Calculations with PBEsol in Quantum ESPRESSO were performed for one candidate at a time, to identify which of 13 crystals of space group R3m has an effective electron mass of 0.511 mₑ within 0.020 mₑ. The structures used in these calculations had previously been relaxed with PBE. The band gap of each candidate, taken from earlier calculations, is listed below.

| candidate | band gap (eV) |
|---|---|
| Al4AsP3 | 1.2 |
| InBN2 | 0.8 |
| LiCNO | 4.7 |
| Zn4CdS5 | 1.4 |
| YSc3InN5 | 0.5 |
| Si9Ge5 | 0.4 |
| NaCNO | 4.4 |
| K2ZrAlBO6 | 3.4 |
| KBrO3 | 3.8 |
| InGaZnO4 | 1.0 |
| Zn4HgS5 | 0.7 |
| Al4SbAs3 | 0.5 |
| Zn5Te3Se2 | 0.4 |

For crystals of space group R3m, earlier results indicate that the effective electron mass tends to be larger when the band gap is larger. This was used to select the next candidate.

The search starts with KBrO3, which gives 0.850 mₑ. This is above the target, so a crystal with a smaller band gap was chosen next: Zn4CdS5, whose band gap is 1.4 eV. It gives 0.149 mₑ. This is below the target, so a crystal with a larger band gap was chosen next: K2ZrAlBO6, whose band gap is 3.4 eV. It gives 0.506 mₑ. This crystal meets the criterion, and the search stops here.